Locating a crystal with a set mean nearest-neighbour distance among crystals that contain silicon

Of 13 crystals that contain silicon, which reaches a mean nearest-neighbour distance of 2.56 Å, within 0.03 Å? Calculations with r2SCAN in GPAW answer this, one candidate at a time. The following table gives the known mean atomic mass of each candidate.

```
candidate	structure	mean atomic mass (u)
ZrW3Si4Ge	Cm	92.0
Si5Ge2C3	P3m1	32.2
SiGe2SnO8	C2/c	35.0
Si3Sn	R-3m	50.7
Mg3SiO	Pm-3m	23.4
ZrCoSi2Ge2	R3m	58.6
SiO2	C2/c	20.0
SiGe5	Imm2	65.2
Si11C	Pmm2	26.7
Si5Ge7	Pm	54.1
TaMoSiC	R3m	79.2
Si3Ge3PbC	R3m	65.2
Pt2SiSn	Pmn2_1	134.2
```

Within crystals that contain silicon, earlier results show mean atomic mass and mean nearest-neighbour distance mostly rising together, a higher mean atomic mass with a larger mean nearest-neighbour distance. This guides the search.

SiO2 is calculated first and gives 1.62 Å. The value lies below the target, so Pt2SiSn is chosen for its higher mean atomic mass, 134.2 u. It yields 2.54 Å. The result is within the tolerance. This crystal is the one sought, found after two runs.